In this search, the setting that changes is the pressure, and the goal is a lattice parameter a of 3.675 Å for AlInO3 (cubic perovskite), within 0.003 Å. All runs use PBE+D3(BJ) in VASP. Only the following settings can be computed: 0, 3, 6 and 9 GPa.

At 0 GPa, the starting point, the result is 3.692 Å. The value so far is too high. Since pressure usually shortens the lattice parameters, the next setting to try is 3 GPa, on the side this points to. It gives 3.673 Å.

With this, the target of 3.675 Å is met within the tolerance, and no further runs are needed. If we interpolate between the runs, the setting for exactly 3.675 Å comes out at about 2.68 GPa.